## Matching a wanted heat capacity at 300 K within crystals that contain lithium

Among 8 crystals that contain lithium, one with a heat capacity at 300 K of 25.0 J/(K·mol of atoms), within 0.2 J/(K·mol of atoms), is sought. Calculations use LDA in Quantum ESPRESSO 7.5, for one candidate at a time. The volume per atom of each candidate is known from earlier calculations. The values are listed below.

| candidate | volume per atom (Å³) |
|---|---|
| LiBr (rock salt) | 18.7 |
| LiCl (rock salt) | 15.3 |
| LiAlSi (half-Heusler) | 16.6 |
| Li2O (antifluorite) | 7.6 |
| Li2S (antifluorite) | 14.4 |
| Li2Al2SiGe (P-4m2) | 16.8 |
| LiI (rock salt) | 24.4 |
| LiAlGe (half-Heusler) | 17.0 |

Earlier results for crystals that contain lithium show that those with a larger volume per atom mostly have a higher heat capacity at 300 K. This guides the choice of candidate.

Li2O is calculated first. It gives 17.2 J/(K·mol of atoms). This lies below the target. We therefore try LiBr, whose volume per atom is larger, at 18.7 Å³. Its result is 24.9 J/(K·mol of atoms). The crystal matches the target within the tolerance. The search ends.